For Al2Ni3 (P4/mmm), I searched for the biaxial strain in the (001) plane that gives a density of 6.440 g/cm³ within 0.005 g/cm³, using PET-OMat-S in UPET 0.3.1. Only 0, +0.75, +1.5 and +2.25 % can be run, and nothing in between.

I began at 0 % and got 6.496 g/cm³. Current result: too high. Stretching a crystal usually lowers its density, so the correction points one way, and +0.75 % is the next run. It gives 6.471 g/cm³. The last two runs, joined by a straight line, reach the target at roughly +1.68 %. At +1.5 %, the nearest possible setting, the result is 6.439 g/cm³. This meets the target within the tolerance. Total: three runs.